At which strain along [100] under uniaxial stress does the maximum zone-centre phonon frequency without LO shift of CsSnI2Br (P4/mmm) reach 63.90 cm⁻¹, within 0.90 cm⁻¹? This is answered by calculations with PET-MAD-S 1.6 in UPET 0.3.1. We can perform runs at -1.5, -0.75, 0, +0.75 and +1.5 %, but at no other settings.

Run 1 is made at 0 %. It gives 55.55 cm⁻¹.

The value lies below the target, and a single point does not tell the direction, so we try -1.5 % next and obtain 72.56 cm⁻¹.

A straight line through the last two runs reaches the target at about -0.74 %. The nearest available setting is -0.75 %, which gives 63.86 cm⁻¹.

This meets the target of 63.90 cm⁻¹: at -0.75 % the value is 63.86 cm⁻¹. The search took three runs.